### The band gap of crystals of three elements: a targeted search

Among 12 crystals of three elements, a crystal is sought whose band gap equals 1.54 eV to within 0.10 eV. Candidates are calculated one after the other with PBE0 in VASP. All values refer to crystal structures that had been relaxed with PBEsol in an earlier step.

For all candidates, the mean atomic mass is available beforehand. The values are as follows.

| candidate | structure | mean atomic mass (u) |
|---|---|---|
| Sc3AlN4 | I4/mmm | 27.23 |
| ScInN2 | R-3m | 46.95 |
| VInO4 | I4_1/amd | 38.29 |
| TiGe2O6 | C2 | 32.12 |
| SrTiO3 | cubic perovskite | 36.70 |
| Cd2TeS | P3m1 | 96.12 |
| MgHgSe2 | P3m1 | 95.71 |
| K3TeF | Pm-3m | 52.78 |
| GeSn3Te4 | R3m | 117.39 |
| LiCoO2 | R-3m | 24.47 |
| Al3AsP2 | I-4m2 | 36.30 |
| GaInO3 | P6_3/mmc | 46.51 |

For crystals of three elements, earlier results indicate that the band gap is mostly smaller where the mean atomic mass is higher. The choice of the next candidate follows this.

1. A first calculation for VInO4 yields 4.93 eV.
2. Since the value is too high, a candidate with a higher mean atomic mass follows, namely Cd2TeS with 96.12 u. The calculation gives 1.57 eV.

This identifies the crystal sought, after two runs.